Share of Sb replaced by As as a means to set the lattice parameter a of Ga2SbP (P-4m2)

This search seeks the share of Sb replaced by As at which the lattice parameter a of Ga2SbP (P-4m2) equals 5.713 Å within 0.010 Å, computed with PET-OMAD-S in UPET. The accessible settings are restricted to 0, 33.3, 66.7 and 100 %.

We begin at 100 % and obtain 5.546 Å.

The first run, at an extreme setting, gave a value too low, so only settings on one side remain. 33.3 % is next and gives 5.687 Å.

Moving further in the same direction, to 0 %, yields 5.753 Å.

The search ends without a match. The target of 5.713 Å falls between the results for 0 % and 33.3 %, adjacent settings, yet neither is within tolerance. The nearest is 33.3 % (5.687 Å). Interpolating linearly, the target would be reached at about 20 %.